This search looks among 10 crystals of space group P6_3/mmc that contain tellurium for one whose volume per atom is 43.5 Å³ within 0.5 Å³, calculating candidates one by one with PBE in VASP 6.6.1. For each candidate, the mean atomic mass is already available, as shown in the following table.

```
candidate	mean atomic mass (u)
HgTe	164
BaTiTe3	114
PbTe	167
CsLiTe2	99
AlInTe3	105
CdTe	120
KLiTe2	75
NaLiTe2	71
RbLiTe2	87
Na2Te	58
```

The choice of candidates was guided by earlier results for crystals of space group P6_3/mmc that contain tellurium, in which a higher mean atomic mass mostly came with a larger volume per atom.

For the first candidate, RbLiTe2, the calculation gives 38.9 Å³.

The result is below the target, so CdTe, with a higher mean atomic mass of 120 u, is calculated next and gives 35.1 Å³.

With CdTe, the result moves away from the target despite the rule of thumb, so the mean atomic mass is not the only factor. The search goes on. Since the result lies below the target, we turn to a crystal with a higher mean atomic mass, namely PbTe (167 u), which yields 43.8 Å³.

The search thus ends with this crystal as the one that was sought.